For H2C3S2 (P2_1/c), the pressure is varied until the change in volume per atom reaches −15.60 % within 0.50 %, with each run calculated by rVV10 in the unnamed plane-wave code. At settings other than 1.5, 3, 4.5 and 6 GPa, no runs could be done.

The first run, at 1.5 GPa, gives −7.53 %. With the first run at the limit of the range and its value too high, only the settings on the far side were left to try. 3 GPa came next and gave −12.17 %. From a straight line through the last two runs, the target should be reached near 4.1 GPa. The run at 4.5 GPa, the nearest available setting, gives −15.54 %. This is within the tolerance, so the search ended after three runs.